Target: an ionisation energy of 5.7 eV, within 0.1 eV. Candidates: 10 films that contain silicon. Each is calculated with PBEsol in Quantum ESPRESSO 7.5, one at a time. Earlier calculations give the mean nearest-neighbour distance for each candidate. These values are listed below.

```
candidate,crystal structure,film,mean nearest-neighbour distance (Å)
CdSiAs2(11-20),R3m,4.1 Å,2.3646
MgSiN2(110),I-42d,14.7 Å,1.8128
Si2N2O(010),Cmc2_1,8.3 Å,1.6488
LiSiNO(100),Pca2_1,10.4 Å,1.6968
HfSiO4(110),F-43m,8.7 Å,1.6694
SiGeO4(010),Pc,7.1 Å,1.6280
Y2Si2O7(110),C2/m,10.7 Å,1.7379
K2SiF6(110),Fm-3m,11.5 Å,1.9393
SiGeN2O(010),Cc,8.5 Å,1.6855
Si3C(11-20),P3m1,6.7 Å,1.9726
```

The choice is guided by earlier results for films that contain silicon. In these, the ionisation energy is mostly lower where the mean nearest-neighbour distance is larger. The first candidate is Si3C(11-20). Its ionisation energy comes out at 4.7 eV. Too low. Next is Y2Si2O7(110), whose mean nearest-neighbour distance is smaller at 1.7379 Å. The result is 6.4 eV. Linear estimate: a mean nearest-neighbour distance of about 1.8345 Å. Nearest candidate left: MgSiN2(110), with 1.8128 Å. Result: 5.4 eV. The search ends without a match. Based on the results so far and the search rule, the wanted crystal should have a mean nearest-neighbour distance between 1.7379 Å and 1.8128 Å. No untried candidate falls in that range. The closest result was for MgSiN2(110), at 5.4 eV.